Among 8 crystals of space group P-4m2, we looked for a density of 3.962 g/cm³ to within 0.200 g/cm³, calculating one candidate at a time with PBEsol in VASP.

The table below gives the known mean atomic mass of each candidate.

```
candidate	mean atomic mass (u)
AlInB4As2P4	38
TlNiSb2	127
La2CuIrSb4	128
Fe2Co3Cu3	60
GaIn5N6	61
AlGa3As2P2	56
In2SbP	96
Si3Ge	39
```

The choice followed earlier results for crystals of space group P-4m2, in which a higher mean atomic mass was mostly accompanied by a higher density. First calculated was Fe2Co3Cu3, with a density of 9.078 g/cm³. Too high. The next candidate, AlInB4As2P4, had a lower mean atomic mass of 38 u and came out at 4.081 g/cm³. This was the crystal we were looking for, so the search ended after two runs.